Share of O replaced by Se required for a specified lattice parameter a in SiO2 (Ibam)

Target: a lattice parameter a of 5.326 Å for SiO2 (Ibam), tolerance 0.040 Å. Variable: share of O replaced by Se. Calculations: HSE06 in the unnamed plane-wave code. The accessible settings are limited to 0, 2.08, 4.17 and 8.33 %.

Run 1 at 4.17 %: 5.220 Å.

Too low. To establish the direction, the next run is at 0 %, which gives 5.017 Å.

From a straight line through the two latest results, the target falls at roughly 6.3 %. The closest available setting is 8.33 %. It yields 5.417 Å.

The results for the adjacent settings 4.17 % and 8.33 % enclose 5.326 Å, yet each lies outside the tolerance. The closest result belongs to 8.33 % and amounts to 5.417 Å. Joining the two results by a straight line gives an estimate of about 6.4 % for the target.

The runs are summarized below in the sequence in which they were carried out.

```
share replaced (%)  a (Å)
4.17                5.220
0                   5.017
8.33                5.417
```